## Finding a crystal with a given work function among films with (101) faces

We want a crystal among 12 films with (101) faces whose work function is 3.183 eV to within 0.080 eV. Each candidate is calculated separately with r2SCAN in the unnamed plane-wave code.

The mean nearest-neighbour distance of every candidate is known from earlier calculations and listed below.

```
candidate      crystal structure                     film  mean nearest-neighbour distance (Å)
Th2Ag(101)                I4/mcm                    9.1 Å                                 3.08
Zr2Rh(101)                I4/mcm                    4.2 Å                                 2.55
CoIrSi4(101)              P4/mmm                    6.4 Å                                 2.29
TiSb2(101)                     –  11 Å, Sb at the surface                                 2.81
Nb4Sn3(101)               I4/mmm                    7.0 Å                                 2.76
V4W3(101)                 I4/mmm                    9.1 Å                                 2.54
VO2(101)                  rutile                    4.8 Å                                 1.77
Zr2TaGe2(101)             P4/mbm                    9.9 Å                                 2.66
Th4AgAu(101)                   –   9 Å, Au at the surface                                 3.06
Ta2Nb6Ru(101)                  –   9 Å, Ta at the surface                                 2.66
V8Pt(101)                 I4/mmm                   11.4 Å                                 2.47
Th2Al(101)                I4/mcm                   13.5 Å                                 3.07
```

Earlier calculations on films with (101) faces show mean nearest-neighbour distances and work functions mostly moving in opposite directions: a larger mean nearest-neighbour distance tends to come with a smaller work function. The search relies on this. For Zr2Rh(101), the first candidate, the calculated work function is 3.606 eV. The result lies above the target. A crystal with a larger mean nearest-neighbour distance comes next, Nb4Sn3(101) (2.76 Å), and gives 3.705 eV. Contrary to what its mean nearest-neighbour distance suggests, the value for Nb4Sn3(101) moved away from the target. Factors other than the mean nearest-neighbour distance matter, and the search goes on. To bring the value down, the next choice has a larger mean nearest-neighbour distance: Th4AgAu(101), with 3.06 Å, giving 3.250 eV. That matches the target of 3.183 eV, and the search among the crystals stops here.